**Finding the strain along [0001] under uniaxial stress that gives TiSi2C3 (P3m1) a chosen band gap**

At which strain along [0001] under uniaxial stress does the band gap of TiSi2C3 (P3m1) reach 2.074 eV, within 0.009 eV? Calculations with HSE06 in Quantum ESPRESSO 7.5 answer this. The geometries come from an earlier relaxation with r2SCAN. Runs can be made at -3, -2, -1 and 0 % only.

At -2 %, the first result is 2.129 eV.

This is too high. One run does not show which way to go. A second run is made at -1 %. It gives 2.077 eV. The result lies within the tolerance. No further runs were needed.